Calculations with rigid-ion Morse in LAMMPS 22 Jul 2025 are carried out at several settings of biaxial strain in the (0001) plane in order to determine where the volume per atom of MgZnO2 (R-3m) reaches 9.384 Å³, within 0.020 Å³. Calculations are available only at the following settings: 0, +0.8, +1.6 and +2.4 %.

A first calculation is carried out at 0 %. It gives 9.286 Å³. At this stage the result is too low. It is known that stretching a crystal usually gives it more volume. The search therefore moves to +1.6 %, where the calculated value is 9.491 Å³.

The straight line through the two latest results crosses the target at about +0.76 %. Accordingly, the next run is made at +0.8 %, the closest available setting. It gives 9.388 Å³. The deviation from 9.384 Å³ is within the tolerance. The search is therefore complete after three runs.